This section looks for a density of 10.10 g/cm³ among 8 crystals of three elements, with a tolerance of 0.20 g/cm³. Calculations use PBEsol in VASP and are done one by one.

The table below gives the known mean atomic mass for each candidate.

| candidate | mean atomic mass (u) |
|---|---|
| Ti3NbO8 (C2/m) | 30.37 |
| Ca4Bi2O (I4/mmm) | 84.90 |
| La2Se2O (P2_1/c) | 90.35 |
| ErNbMo4 (F-43m) | 107.33 |
| HfPdSi (half-Heusler) | 104.33 |
| Co2CuPt (P2/m) | 94.12 |
| AlB2P3 (Imm2) | 23.59 |
| TaNb5P6 (P-6) | 69.28 |

In earlier results for crystals of three elements, mean atomic mass and density mostly rise together. We pick candidates with this in mind.

The first candidate is La2Se2O. Its density comes out at 6.29 g/cm³.

The result falls short of the target. We move to ErNbMo4, with a higher mean atomic mass of 107.33 u, and get 10.09 g/cm³.

This crystal matches the target. No further candidates are needed.